Among 8 crystals that contain sulfur, we look for one whose formation energy comes to −0.32 eV/atom, with a tolerance of 0.03 eV/atom. We compute the formation energy candidate by candidate, using PBE in VASP. The table below lists the known mean atomic mass of each candidate.

```
candidate   structure  mean atomic mass (u)
ZrSn3Te2S6         Cm                 74.58
Mg4TeSeS2         R3m                 45.99
Zn3HgSe2S2       Pmm2                 77.35
Ni3Pb2S2         R-3m                 93.51
TiMoCS          P-6m2                 46.97
SrNiSO           Pmmm                 48.59
Mg3CdS4          P3m1                 39.20
MnCu2SiS4      Pmn2_1                 42.29
```

Earlier results for crystals that contain sulfur show that those with a higher mean atomic mass mostly have a higher formation energy. I use this to guide the choice.

Our first calculation treats MnCu2SiS4 and gives a formation energy of −0.51 eV/atom.

This is below the target, so we pick a crystal with a higher mean atomic mass next: SrNiSO, with a mean atomic mass of 48.59 u. It gives −1.18 eV/atom.

Instead of approaching the target, the result for SrNiSO moves away from it. So the mean atomic mass is only part of the picture, and we carry on. Since the last value is too low, the next candidate is Ni3Pb2S2, with a higher mean atomic mass of 93.51 u. We obtain −0.33 eV/atom.

The result falls within the tolerance, so this is the crystal the search is after.